Searching crystals of space group P6_3/mmc that contain aluminium for a chosen shear modulus

The goal is a crystal with a shear modulus of 18.41 GPa, within 3.00 GPa, from a pool of 10 crystals of space group P6_3/mmc that contain aluminium. Calculations with SevenNet-l3i5, run in SevenNet, check the candidates one by one.

The following table lists the mean nearest-neighbour distance of the candidates, known from earlier calculations.

```
candidate  mean nearest-neighbour distance (Å)
ScAlSe3                                 2.5729
Al                                      2.8457
Al5Ni2                                  2.4130
Ta3Al3C5                                2.0902
Zr4AlN3                                 2.3824
Ta2Al3Ni                                2.5921
Nb2Al3C4                                2.0642
Ti3AlN2                                 2.2117
Hf4AlN3                                 2.3458
Ta2Al3Rh                                2.6367
```

The search is guided by earlier results for crystals of space group P6_3/mmc that contain aluminium, in which a larger mean nearest-neighbour distance usually came with a lower shear modulus.

Calculated first, Ta2Al3Ni yields a shear modulus of 76.83 GPa.

The result lies above the target. We move to a crystal with a larger mean nearest-neighbour distance, Al (2.8457 Å), and get 16.83 GPa.

The value lies within the tolerance, which makes this crystal the answer to the search.